## Adjusting biaxial strain in the (110) plane to reach a chosen mean nearest-neighbour distance in BaSrTiRuO6 (P4mm)

This search looks for the biaxial strain in the (110) plane at which BaSrTiRuO6 (P4mm) reaches a mean nearest-neighbour distance of 2.127 Å, within 0.002 Å. I ran the calculations with CHGNet 0.3.0 in the chgnet package. I can only run calculations at the following settings: -2.25, -1.5, -0.75 and 0 %.

The first run, at −2.25 %, gave 2.121 Å. The value so far is too low. Since stretching a crystal usually moves its atoms apart, I moved to −0.75 %, which gave 2.137 Å. The linear estimate from the two latest runs is −1.69 %. Taking the nearest setting, −1.5 %, I obtained 2.130 Å. I found no setting that gives 2.127 Å within the tolerance. The settings −2.25 % and −1.5 % are adjacent, and their results lie on either side of the target without reaching it. Of the two, −1.5 % comes closest with 2.130 Å. Interpolating linearly, the target would be reached at about −1.75 %.